For CsCdF3 (cubic perovskite), the question is at which strain along [001] under uniaxial stress the volume per atom reaches 19.13 Å³, within 0.02 Å³. Calculations with PBE in ABINIT answer it one run at a time. The calculations can only be carried out at a fixed set of settings, namely 0, +1.2, +2.4 and +3.6 %.

We begin at +1.2 %, which gives 19.03 Å³. The value so far is too low. Since stretching a crystal usually gives it more volume, the next setting to try is +3.6 %, on the side this points to. It gives 19.25 Å³. Following a straight line through the latest two runs leads to roughly +2.3 %. At +2.4 %, the closest setting, the value is 19.14 Å³. The target of 19.13 Å³ has now been reached closely enough, and the search finishes after three runs.